Problem: determine the biaxial strain in the (110) plane that gives RuO2 (rutile) a volume per atom of 10.18 Å³ ± 0.04 Å³. Method: r2SCAN, as run in the unnamed plane-wave code. For this question, the available settings are -1.5, 0, +1.5 and +3 % only.

The search starts at +3 %. The result there is 10.87 Å³. So far the value is too high. It is known that stretching a crystal usually gives it more volume. The search therefore moves to +1.5 %, with the result 10.63 Å³. The last two results, joined by a straight line, meet the target at about -1.3 %. At -1.5 %, the available setting closest to this, the result is 10.16 Å³. This meets the target of 10.18 Å³ within the tolerance. The search is complete.